Using GPAW with r2SCAN, we look for the biaxial strain in the (0001) plane at which the in-plane stress of HgCdSe2 (P3m1) comes to 0.8 GPa, to within 0.1 GPa. Sampling is restricted to -1, -0.5, +0.5 and +1 %, with nothing in between.

Starting at +0.5 % yields 0.4 GPa. So far the result is too low. Because more stretching needs more tensile stress, the search turns to +1 %. The run there gives 0.8 GPa. The target of 0.8 GPa is met within the tolerance, and the search is complete after two runs.